# Which of the crystals of four elements has the effective electron mass I was after

I wanted to find, among 14 crystals of four elements, one with an effective electron mass of 0.203 mₑ give or take 0.020 mₑ. Each candidate was calculated in turn with LDA in GPAW. For the structures I used r2SCAN relaxations done in advance, with a different method from the one used here.

Earlier calculations give the band gap of each candidate, listed in the table below.

\begin{tabular}{lrr}
\hline
candidate & structure & band gap (eV) \\
\hline
MgCd2SeS2 & Imm2 & 1.3 \\
ZnPb3Se2S2 & Cm & 0.8 \\
Hf2SiSnO8 & I-4m2 & 3.4 \\
ZrSi2GeO8 & P-1 & 2.5 \\
Zn2SiSnO6 & R3 & 2.1 \\
Zn3HgSe2S2 & Cm & 0.5 \\
YScAl2N4 & Pmmm & 0.6 \\
Cs2AgSbCl6 & Fm-3m & 1.1 \\
MgZnCd3Te5 & Cm & 0.8 \\
ZrSi2GeO8 & Cm & 3.7 \\
ScAlGa2O6 & R3 & 3.6 \\
HfZn2SnO6 & R3 & 2.7 \\
ScAl2GaN4 & Pm & 3.3 \\
Be3Cd3SeS5 & P3m1 & 1.4 \\
\hline
\end{tabular}

I chose the next candidate using a trend from earlier results: for crystals of four elements, a larger band gap mostly means a larger effective electron mass.

The first run, on MgZnCd3Te5, gives 0.072 mₑ.

That is too low. The next candidate has a larger band gap. It is Be3Cd3SeS5, at 1.4 eV, and it gives 0.210 mₑ.

This is the one, and the search ends here.